Target: a band gap of 1.87 eV, within 0.20 eV. Candidates: 9 crystals of space group C2 that contain phosphorus. Each is calculated in turn with PBE0@PBE in GPAW. The calculations used structures relaxed earlier with PBEsol. Known mean atomic masses of the candidates:

| candidate | mean atomic mass (u) |
|---|---|
| AuAsP2O7 | 40.53 |
| AlIn4As3P2 | 77.30 |
| Cd4P6ICl | 66.49 |
| BPO4 | 17.63 |
| AuBiP2O7 | 52.72 |
| AlGaAsP | 50.65 |
| AuSbP2O7 | 44.79 |
| Ga3As2PO12 | 32.33 |
| Ga3AsP2O12 | 29.89 |

Earlier results cover crystals of space group C2 that contain phosphorus. Within this group, the band gap is mostly smaller when the mean atomic mass is higher. This trend guides the next choice.

Ga3As2PO12 is calculated first. It gives 6.12 eV.

The last result is too high. A crystal with a higher mean atomic mass is next. This is AlIn4As3P2, with a mean atomic mass of 77.30 u. It gives 1.80 eV.

This is the crystal looked for. The search concludes.